## Finding the share of Fe replaced by Ni that gives Fe2B (I4/mcm) a target density

At which share of Fe replaced by Ni does the density of Fe2B (I4/mcm) come to 7.97 g/cm³, within 0.02 g/cm³? We answer this with calculations using PBEsol in GPAW 26.7.0. We restrict the calculations to the settings 0, 25, 50 and 75 %, since the setup admits no others.

We begin with a run at 0 %. It gives 7.76 g/cm³.
The first run uses the outermost setting and returns a value that is too low, so every remaining candidate lies on one side of it. The next run uses 25 % and gives 7.84 g/cm³.
Drawing a straight line through the last two results, we expect the target at about 66 %. The run at 75 %, the nearest setting, yields 8.17 g/cm³.
A linear estimate from the last two runs places the target near 45 %. We run at 50 %, the closest setting available, and obtain 7.98 g/cm³.
The run at 50 % yields 7.98 g/cm³, which lies within the tolerance. The search ends after four runs.